Target: a band gap of 0.963 eV for AlGa2InS6 (R3), within 0.010 eV. Parameter: biaxial strain in the (0001) plane. Method: TPSS in VASP 6.6.1. Geometry relaxation had been carried out with PBEsol and was not repeated here. Settings other than -1.2, 0, +1.2 and +2.4 % cannot be run.

A first calculation at 0 % yields 1.177 eV. This is above the target. Since one run does not show which direction to take, a second run is made at +1.2 %. It gives 1.085 eV. A straight line through the last two runs reaches the target at about +2.8 %. The nearest available setting is +2.4 %, which gives 0.956 eV. This meets the target of 0.963 eV within the tolerance, and the search stops here.

The table below gives the complete sequence of runs.

| strain (%) | band gap (eV) |
|---|---|
| 0 | 1.177 |
| 1.2 | 1.085 |
| 2.4 | 0.956 |